To find a crystal with a mean nearest-neighbour distance of 2.13 Å (within 0.02 Å) among 12 crystals of space group R3, I ran PET-OMat-S calculations in UPET, one candidate after another.

We already have the mean atomic mass for all of them, as listed here.

```
candidate   mean atomic mass (u)
Si7Sn                      39.41
Ga5InN6                    45.62
AlNi2SbO6                  36.21
Y2ScInO6                   43.36
Li2ZrMoO6                  29.70
MnBe3AgAu3                 97.59
Mg2VBO6                    20.64
HfTi2MnO6                  42.52
Cd2SiSnO6                  46.76
NaLiHfWO6                  48.83
Mg2NbAlO6                  26.45
ScIn3O6                    48.54
```

Among crystals of space group R3, a higher mean atomic mass usually goes with a larger mean nearest-neighbour distance, at least in earlier results. That steered which candidates I picked.

First up was Mg2NbAlO6, at 1.94 Å. The value falls short, which calls for a higher mean atomic mass. Y2ScInO6, with 43.36 u, gave 2.14 Å. So this is the crystal in question, and the search ended after two runs.